## Minimum direct gap of Zn6Te2Se3S (P3m1) as a function of pressure

This search uses GLLB-SC in GPAW to find out at which pressure the minimum direct gap of Zn6Te2Se3S (P3m1) comes to 1.024 eV, within 0.010 eV. Before these calculations, the crystal structures were relaxed with PBE. The available settings are limited to 0, 1.5, 3 and 4.5 GPa.

First up is 0 GPa, giving 0.846 eV. Run one used an extreme setting, and its value was too low. That leaves settings on one side only, and 3 GPa comes next, giving 0.997 eV. Right direction, but still short of the target. The next run is further along, at 4.5 GPa, and gives 1.055 eV. This one has no exact answer. 3 GPa and 4.5 GPa sit next to each other and their results enclose 1.024 eV, but both are outside the tolerance. 3 GPa gives the closest value, 0.997 eV. Drawing a straight line between the two results, the target would be reached at around 3.7 GPa.